## Finding the share of Ti replaced by Hf that gives TiSiO4 (P2) a target density

For TiSiO4 (P2), the share of Ti replaced by Hf is sought at which the density comes to 3.964 g/cm³ (within 0.100 g/cm³). Calculations with MACE-MPA-0 in MACE 0.3.16 were used for this. Calculations can be carried out at 0, 33.3, 66.7 and 100 % only.

At 33.3 %, a value of 2.992 g/cm³ is obtained. Because the value lies below the target and the direction is unknown after one run, a run at 100 % followed. It gives 4.443 g/cm³.

A straight line through the last two runs reaches the target at about 78 %. The nearest available setting is 66.7 %, which gives 3.917 g/cm³. The result is close enough to the target of 3.964 g/cm³, and three runs were needed in total.